Target mean nearest-neighbour distance in crystals of space group P-6m2 that contain carbon

Which of 9 crystals of space group P-6m2 that contain carbon has a mean nearest-neighbour distance of 2.457 Å within 0.020 Å? Candidates calculated in turn with r2SCAN using VASP 6.6.1. Table of candidates with mean atomic mass, known in advance:

```
candidate	mean atomic mass (u)
MgHfInC	82.4
Na4SrSeC	38.7
NbVCN	42.5
MgZrInC	60.6
VBC	24.6
Ag2BC	59.6
ScZrInC	65.8
MgTiInC	49.8
GaBC	30.8
```

The choice of candidates relies on earlier results for crystals of space group P-6m2 that contain carbon, in which a higher mean atomic mass has mostly come with a larger mean nearest-neighbour distance.

Run 1, MgTiInC: mean nearest-neighbour distance 2.386 Å.

This is too low, so the next candidate has a higher mean atomic mass: Ag2BC, with 59.6 u. It gives 2.055 Å.

Ag2BC moved the result away from the target, against the rule of thumb. Mean atomic mass does not decide alone. Search continues. To bring the result up, MgHfInC is calculated next, with a higher mean atomic mass of 82.4 u. It gives 2.471 Å.

This crystal fits. No further candidates checked.